Question: which of these 10 crystals of space group P2_13 reaches an elastic constant C12 of 72 GPa, within 5 GPa? We answer it with r2SCAN in VASP, one candidate per run.

The table below shows the volume per atom for each candidate. These values come from earlier calculations.

| candidate | volume per atom (Å³) |
|---|---|
| AlPt | 14.51 |
| IrSbTe | 22.33 |
| RhSi | 12.86 |
| FeSi | 10.68 |
| NiSi | 11.13 |
| IrSbSe | 20.15 |
| RuSi | 13.05 |
| OsSi | 13.52 |
| IrSbS | 18.68 |
| IrSi | 13.31 |

This rule holds for crystals of space group P2_13 in earlier results: if the volume per atom is larger, the elastic constant C12 is mostly lower. It guides the search. We start with IrSbTe. Its elastic constant C12 comes out as 61 GPa. The result is too low, so we go to a smaller volume per atom. The next candidate is IrSbSe (volume per atom 20.15 Å³). We get 68 GPa. So this crystal is the one we wanted. We stop.